## Matching a wanted maximum zone-centre phonon frequency without LO shift within crystals that contain molybdenum

This search looks among 12 crystals that contain molybdenum for one whose maximum zone-centre phonon frequency without LO shift equals 453 cm⁻¹, within 10 cm⁻¹. Candidates are calculated one after the other with PBE+D3(BJ) in the unnamed plane-wave code.

Earlier calculations provide the volume per atom for every candidate, as shown in the following table.

| candidate | structure | volume per atom (Å³) |
|---|---|---|
| WMo3S8 | P-6m2 | 17.340 |
| WMoTe4 | Pmn2_1 | 24.508 |
| ReMo3S8 | P-6m2 | 17.170 |
| WMoSe4 | P-6m2 | 19.789 |
| MoSeS | P-6m2 | 18.462 |
| TaMoBr2N2 | P-6m2 | 15.426 |
| CdMoTeO6 | P-42_1m | 14.167 |
| WMoS4 | P-3m1 | 17.372 |
| Mo4Te3Se3S2 | P3m1 | 20.625 |
| PtMoS4 | P2/m | 17.879 |
| Mo2SeS3 | P3m1 | 17.873 |
| WMoTe4 | P-6m2 | 24.234 |

Among crystals that contain molybdenum, a larger volume per atom has mostly gone with a lower maximum zone-centre phonon frequency without LO shift in earlier results. This trend guides the choice of candidates. The first crystal to be calculated is PtMoS4, and the result is 352 cm⁻¹. To bring the value up, the next candidate should have a smaller volume per atom. The choice is TaMoBr2N2, at 15.426 Å³, which gives 607 cm⁻¹. The last two results, joined by a straight line, meet the target at a volume per atom of about 16.907 Å³. Of the remaining crystals, ReMo3S8 (17.170 Å³) is closest. It gives 467 cm⁻¹. By a straight line through the two latest results, the target lies near a volume per atom of 17.344 Å³. So next is WMo3S8, at 17.340 Å³: 468 cm⁻¹. With WMo3S8, the result moved away from the target instead of toward it. The volume per atom is a useful guide but not a complete one, and the search continues. To bring the value down, the next candidate should have a larger volume per atom. The choice is WMoS4, at 17.372 Å³, which gives 468 cm⁻¹. The result is above the target. The search therefore moves to a crystal with a larger volume per atom, Mo2SeS3 (17.873 Å³), which gives 461 cm⁻¹. This value matches 453 cm⁻¹ within the tolerance, so this crystal is the one that was looked for.